This memo reports a search among 12 crystals of four elements for one with a Young's modulus of 110.4 GPa, to within 5.0 GPa. Candidates are calculated one after another with SevenNet-0 using SevenNet.

Known values of the mean nearest-neighbour distance, from earlier calculations, are as follows.

```json
[
  {"candidate": "ScInSi2O7", "structure": "C2/c", "mean nearest-neighbour distance (Å)": 1.728},
  {"candidate": "Ti2ZnCdO6", "structure": "R3", "mean nearest-neighbour distance (Å)": 1.940},
  {"candidate": "Al2In2SbAs3", "structure": "R3m", "mean nearest-neighbour distance (Å)": 2.575},
  {"candidate": "Al3CoNiPt", "structure": "P4mm", "mean nearest-neighbour distance (Å)": 2.520},
  {"candidate": "MnFeCo3Ni3", "structure": "P-4m2", "mean nearest-neighbour distance (Å)": 2.469},
  {"candidate": "Sr2HfPbO6", "structure": "Fm-3m", "mean nearest-neighbour distance (Å)": 2.250},
  {"candidate": "Cs4GaB3Se12", "structure": "P1", "mean nearest-neighbour distance (Å)": 2.454},
  {"candidate": "SiGeSn2N4", "structure": "Pma2", "mean nearest-neighbour distance (Å)": 1.922},
  {"candidate": "BaSrIn2O5", "structure": "Cc", "mean nearest-neighbour distance (Å)": 2.218},
  {"candidate": "TaWMo2N2", "structure": "P2_1/m", "mean nearest-neighbour distance (Å)": 2.162},
  {"candidate": "Na2V3MnO8", "structure": "R3", "mean nearest-neighbour distance (Å)": 1.960},
  {"candidate": "AlIn3Tl2Sb6", "structure": "C222", "mean nearest-neighbour distance (Å)": 2.821}
]
```

Guided by earlier results for crystals of four elements, where a larger mean nearest-neighbour distance mostly came with a lower Young's modulus, the search picks candidates accordingly. The first candidate is Na2V3MnO8, and its Young's modulus comes out as 82.7 GPa. That is too low, so a crystal with a smaller mean nearest-neighbour distance is next: ScInSi2O7, with a mean nearest-neighbour distance of 1.728 Å. It gives 162.8 GPa. On a linear estimate, the target corresponds to a mean nearest-neighbour distance of about 1.880 Å. Running SiGeSn2N4, the closest remaining candidate at 1.922 Å, gives 114.7 GPa. Since this crystal fits, the search stops after three runs.